### Search among crystals of space group Fm-3m for a given effective hole mass

This section looks among 9 crystals of space group Fm-3m for one whose effective hole mass lies within 0.03 mₑ of 0.14 mₑ. Each candidate was calculated in turn with LDA in FLEUR. The crystal structures were relaxed beforehand with a different method, PBEsol. Earlier calculations give the band gap for every candidate, as shown below.

| candidate | band gap (eV) |
|---|---|
| Cs2AgBiBr6 | 1.0 |
| Li3Sb | 0.7 |
| SrCaSn2O6 | 1.5 |
| Na3Sb | 0.4 |
| LaNbPb2O6 | 1.5 |
| BaTi2SnO6 | 1.4 |
| Ti2SnPbO6 | 1.2 |
| K2TeCl6 | 2.3 |
| Ca2AlSbO6 | 2.7 |

The choice was guided by earlier results for crystals of space group Fm-3m, in which a larger band gap mostly came with a larger effective hole mass.

I began with Ti2SnPbO6, which gave 0.38 mₑ.

The value was too high. Li3Sb has a smaller band gap (0.7 eV) and gave 0.28 mₑ.

To bring the value down, I chose Na3Sb, whose band gap is smaller at 0.4 eV. Its result was 0.12 mₑ.

With this result inside the tolerance, this crystal is the one sought, found after three runs.